Here is how I found the strain along [010] under uniaxial stress at which Br2Cl3F3 (Cm) has a volume per atom of 20.43 Å³, to within 0.03 Å³. All runs were done with PET-MAD-S 1.6+D3(BJ) in UPET. Runs are possible only at -3.6, -2.4, -1.2 and 0 %, so that is the set of settings to choose from.

To begin with I tried 0 %, which gave 20.88 Å³. Since the value was too high and stretching a crystal usually gives it more volume, the sensible next step was -1.2 %. It gave 20.65 Å³. From a linear estimate based on the last two runs, the target should lie near -2.3 %, so I went to the nearest available setting, -2.4 %, and got 20.44 Å³. Since this lies within the tolerance, the search was complete after three runs.

For reference, the table below lists every run from above in the order it was done.

<table>
<tr><th>strain (%)</th><th>volume per atom (Å³)</th></tr>
<tr><td>0</td><td>20.88</td></tr>
<tr><td>-1.2</td><td>20.65</td></tr>
<tr><td>-2.4</td><td>20.44</td></tr>
</table>